The aim was a volume per atom of 13.166 Å³ for Ga3In2N5 (R3m), to within 0.030 Å³, by adjusting the biaxial strain in the (0001) plane. The calculations used PBEsol in VASP. It should be said that the calculations are restricted to -1, 0, +1 and +2 %.

At -1 %, the calculation gives 12.791 Å³. At this point the result is too low. It is known that stretching a crystal usually gives it more volume, so the search moves to 0 %. This gives 12.982 Å³. Drawing a straight line through the two most recent points puts the target near +1.0 %, so the next run is at +1 %, the closest setting available, and it yields 13.175 Å³. This meets the target within the tolerance. The search is complete after three runs.